The density should be 9.8 g/cm³, within 0.2 g/cm³. Candidates: 12 crystals of space group Cmmm, calculated in turn with PBEsol in the unnamed plane-wave code. Known mean atomic mass of each candidate:

| candidate | mean atomic mass (u) |
|---|---|
| Sc4AlInN6 | 34 |
| LaWO4 | 64 |
| AlWO4 | 46 |
| Ti3NbO8 | 30 |
| ErWO4 | 69 |
| ZrTi2C | 50 |
| Sr3Ca3V4O14 | 34 |
| ZrTi2O | 51 |
| LuWO4 | 70 |
| Hf3TiO8 | 59 |
| NiCu9Pt2 | 85 |
| AlGa4InN6 | 42 |

Earlier results for crystals of space group Cmmm show that those with a higher mean atomic mass mostly have a higher density. This guides the choice of the next candidate.

Starting with Sc4AlInN6: 5.1 g/cm³.

Below target. Next is ErWO4, with a higher mean atomic mass of 69 u: 8.9 g/cm³.

Too low. LuWO4, whose mean atomic mass is 70 u, is higher in mean atomic mass and gives 9.4 g/cm³.

Too low, so a crystal with a higher mean atomic mass is next: NiCu9Pt2 (mean atomic mass 85 u). It gives 11.8 g/cm³.

The search ended without a match. Based on the results so far and the search rule, the wanted crystal should have a mean atomic mass between 70 u and 85 u, but none of the untried candidates falls in that range. The closest result was that of LuWO4, at 9.4 g/cm³.